# Which strain along [001] under uniaxial stress gives LaScO3 (Pnma) the wanted band gap

To find the strain along [001] under uniaxial stress at which the band gap of LaScO3 (Pnma) is 5.75 eV, within 0.02 eV, I ran a series of calculations with HSE06 in the unnamed code. For the structures, I took the ones previously relaxed with PBEsol. I should add that I can only run the calculations at -1.5, 0, +1.5 and +3 % and at nothing in between.

At +1.5 %, the first calculation came out at 5.81 eV. This was above the target, but with only one run I could not tell which direction to take, so I tried 0 % next and got 5.89 eV.

On a straight line through the previous two points the target falls at about +2.6 %. Taking the nearest setting, +3 %, gave 5.71 eV. No setting reached the target in the end. +1.5 % and +3 % are neighbours among the available settings, and 5.75 eV lies between their results, yet neither result falls within the tolerance. The closer of the two is +3 %, with 5.71 eV, and a straight line between them reaches the target at about +2.4 %.